Looking through crystals of space group C222 for the right formation energy

To find which of 8 crystals of space group C222 reaches a formation energy of -0.52 eV/atom (within 0.10 eV/atom), I calculated candidates one after the other using MACE-MPA-0 in MACE 0.3.16.

I have listed the mean nearest-neighbour distance for every candidate below, as known from earlier calculations.

| candidate | mean nearest-neighbour distance (Å) |
|---|---|
| ZrHf2NbO8 | 2.071 |
| Ti3NbO8 | 1.974 |
| TiAl8Au3 | 2.715 |
| NiPdSn8 | 2.740 |
| In3As2P | 2.623 |
| Sr2TiTaNi2As4 | 2.662 |
| NbW2Si6 | 2.560 |
| TiV2WGe8 | 2.610 |

Earlier results for crystals of space group C222 show that those with a larger mean nearest-neighbour distance mostly have a higher formation energy as well, so I used that to guide the choice.

I started with In3As2P, which gave -0.24 eV/atom. The value was above the target. Going to a smaller mean nearest-neighbour distance meant NbW2Si6, at 2.560 Å, which gave -0.39 eV/atom. With the result too high, ZrHf2NbO8 came next because of its smaller mean nearest-neighbour distance (2.071 Å). It gave -3.37 eV/atom. The search has come to an end without a match. Going by the results so far and the rule that guided the search, the crystal we want should have a mean nearest-neighbour distance between 2.071 Å and 2.560 Å, but none of the untried candidates falls in that range. The closest I got was NbW2Si6, at -0.39 eV/atom.